## Searching among films that contain silicon for a target ionisation energy

Which of these 8 films that contain silicon has an ionisation energy of 8.131 eV, within 0.100 eV? To answer that, the candidates were calculated one at a time with PBE+D3(BJ) in CP2K.

We already have the band gap of each candidate from previous calculations. They are:

| candidate | crystal structure | film | band gap (eV) |
|---|---|---|---|
| Ga2SiGeO7(010) | Cm | 12.2 Å | 1.98 |
| In2Si2O7(110) | C2/m | 5.1 Å | 1.87 |
| SiGeC(010) | Imm2 | 3.4 Å | 0.23 |
| CdSiAs2(11-20) | R3m | 4.1 Å | 1.09 |
| SiC(110) | zinc blende | 6.2 Å, H-capped | 2.69 |
| Si2GeC(11-20) | R3m | 3.5 Å | 0.83 |
| Si3N4(0001) | P6_3/m | 4.4 Å | 1.36 |
| SiO2(110) | rutile | 11.9 Å | 3.83 |

Earlier results for films that contain silicon show that those with a larger band gap mostly have a higher ionisation energy. That gives a sensible way to choose which candidate to try. I started with In2Si2O7(110), which gives 7.381 eV. The result is below the target. I therefore moved to a crystal with a larger band gap, namely SiC(110) (2.69 eV), which gives 5.155 eV. Against expectation, the result for SiC(110) is further from the target. The band gap is evidently not the whole story, so the search continues. Since the value falls short, the next candidate is SiO2(110), whose band gap of 3.83 eV is larger. The result is 8.101 eV. This is close enough to the target of 8.131 eV, so the search ends here, after three runs.